# Dependence of the density of ZrPbAsN (P3m1) on pressure

The aim is the pressure giving ZrPbAsN (P3m1) a density of 7.60 g/cm³, within 0.02 g/cm³, found by rev-vdW-DF2 calculations in VASP. Results are available solely for 0, 1, 2 and 4 GPa.

Run one, at 0 GPa, gives 7.19 g/cm³. The result is too low, and because pressure raises the density, the correction points toward 2 GPa. The run there gives 7.40 g/cm³. A straight line through the last two runs reaches the target at about 3.9 GPa, and the nearest available setting, 4 GPa, gives 7.59 g/cm³. The result matches the target of 7.60 g/cm³ within the tolerance, so the search ends after three runs.